### Finding the biaxial strain in the (11-20) plane that gives GeTe (R3m) a chosen density

We vary the biaxial strain in the (11-20) plane for GeTe (R3m). The goal is a density of 6.301 g/cm³, within 0.010 g/cm³. The calculations use PBEsol in GPAW. Only a fixed set of settings is available. These are 0, +1, +2 and +3 %.

A first run at 0 % gives 6.397 g/cm³. Our value is too high. It is known that stretching a crystal usually lowers its density. This points to +1 % as the next setting. With +1 %, the value is 6.298 g/cm³. The tolerance is met. The search took two runs in total.